### Mn2SeS (C2/m): density as a function of strain along [001] under uniaxial stress

The aim was to find the strain along [001] under uniaxial stress at which the density of Mn2SeS (C2/m) reached 5.22 g/cm³, within 0.01 g/cm³. This was determined by calculations with PET-OMat-S in UPET 0.3.1. No settings other than -0.8, 0, +0.8 and +1.6 % could be used for the runs.

The initial setting was +0.8 %, for which 5.19 g/cm³ was obtained. The current value was too low, and because stretching a crystal usually lowers its density, the search turned to the side this implied. At -0.8 % the result was 5.27 g/cm³.

The last two results, joined by a straight line, pointed to roughly +0.20 %. Since 0 % was the nearest available setting, the run was made there, giving 5.22 g/cm³. The search was completed at 0 %, where the value of 5.22 g/cm³ met the target.